Finding a crystal with a target substitution energy among germanium-doped crystals

We search 15 germanium-doped crystals for a substitution energy of 3.448 eV, within 0.300 eV, and calculate the substitution energy for one candidate at a time with r2SCAN in the unnamed code. Earlier calculations supply the distance to the site's neighbours for all candidates, and I list them here.

```
candidate	crystal structure	defect	mean distance to neighbours (Å)
Ga3AlAs4	P-42m	Ge-doped, −1.2% biaxial strain in the (001) plane, cell of 32 atoms	2.5065
Al3Cu2	P-3m1	Ge-doped, +1.6% biaxial strain in the (0001) plane, cell of 45 atoms	2.7820
HfSnO4	P-42_1m	Ge-doped, cell of 24 atoms	1.9377
TaNb3AsP3	Cm	Ge-doped, cell of 24 atoms	2.5990
AlAs	NiAs type	Ge-doped, cell of 72 atoms	2.6377
Cs2AlAgCl6	Fm-3m	Ge-doped, cell of 40 atoms	2.5086
Ga2Mo2C	P6_3/mmc	Ge-doped, cell of 40 atoms	2.8759
ZrO2	P2_1/c	Ge-doped, cell of 24 atoms	2.3497
AlIn5As6	Cm	Ge-doped, cell of 24 atoms	2.5844
LiRh2Si2	P4/mbm	Ge-doped, cell of 30 atoms	2.6249
Sc3InN	Pm-3m	Ge-doped, cell of 35 atoms	3.1077
TaNO	C2/m	Ge-doped, cell of 36 atoms	2.0204
TiMoSi	Ima2	Ge-doped, cell of 24 atoms	2.5814
AlGa2In3N6	Cm	Ge-doped, cell of 36 atoms	1.9082
Al2CuO4	spinel	Ge-doped, cell of 28 atoms	1.9065
```

Earlier results for germanium-doped crystals show that those with a larger distance to the site's neighbours mostly have a lower substitution energy. I use this to guide the choice.

Our first calculation treats Ge-doped TaNb3AsP3 and gives a substitution energy of 1.908 eV.

Because the result is too low, we move to a smaller distance to the site's neighbours and choose Ge-doped ZrO2 (2.3497 Å). Its result is 9.917 eV.

From a linear estimate based on the last two results, we expect the target near a distance to the site's neighbours of 2.5511 Å. The nearest remaining candidate is Ge-doped TiMoSi, at 2.5814 Å, which yields 0.732 eV.

Drawing a straight line through the last two points, we find the target at a distance to the site's neighbours of roughly 2.5129 Å. We choose Ge-doped Cs2AlAgCl6, whose distance to the site's neighbours of 2.5086 Å lies closest, and obtain 3.572 eV.

The result falls within the tolerance, so this is the crystal the search is after.